Calculations with G0W0@PBE, performed in ABINIT, are used to determine the biaxial strain in the (100) plane at which SiO2 (rutile) attains a band gap of 8.21 eV, within 0.05 eV. Structural relaxation preceded these calculations and was performed with PBEsol. No settings other than -2, -1, 0, +1 and +2 % are accessible to calculation.

Starting at 0 %, the calculation gives 7.90 eV. The value lies below the target. To establish the direction, a second run is made at −2 %, with the result 8.47 eV. A linear estimate from the last two runs places the target near −1.1 %. The closest available setting is −1 %, which gives 8.18 eV. As this is within the tolerance of the target value, no further runs were made. The search required three runs.